Matching a set maximum zone-centre phonon frequency without LO shift within crystals that contain lanthanum

The target is a maximum zone-centre phonon frequency without LO shift of 800.51 cm⁻¹, with a tolerance of 20.00 cm⁻¹, among 10 crystals that contain lanthanum. Each candidate is calculated in turn with SevenNet-l3i5 in SevenNet.

From earlier calculations, the candidates have the following values of the bulk modulus.

| candidate | structure | bulk modulus (GPa) |
|---|---|---|
| La3TiO6 | P-62m | 85 |
| KLaSn2O6 | P4/mmm | 147 |
| La2YAl3O9 | P-3m1 | 198 |
| RbLaSn2S6 | P4/mmm | 55 |
| La2SiGeO7 | Cm | 107 |
| LaLuAl2O6 | Fm-3m | 200 |
| La2ScO2 | I4/mmm | 34 |
| La2YAlO6 | R-3 | 142 |
| La2MnFeSi2 | P-4m2 | 61 |
| LaSiGe | I-4m2 | 65 |

Within crystals that contain lanthanum, earlier results point to a higher maximum zone-centre phonon frequency without LO shift for those with a higher bulk modulus, in most cases. This serves as a guide in the search.

Starting with LaSiGe, the calculation gives 334.35 cm⁻¹. Too low. The search turns to La2YAl3O9, whose bulk modulus of 198 GPa is higher, and finds 762.35 cm⁻¹. That is too low, so a crystal with a higher bulk modulus comes next: LaLuAl2O6, with 200 GPa. It gives 792.53 cm⁻¹. The search ends here, since this crystal meets the target of 800.51 cm⁻¹.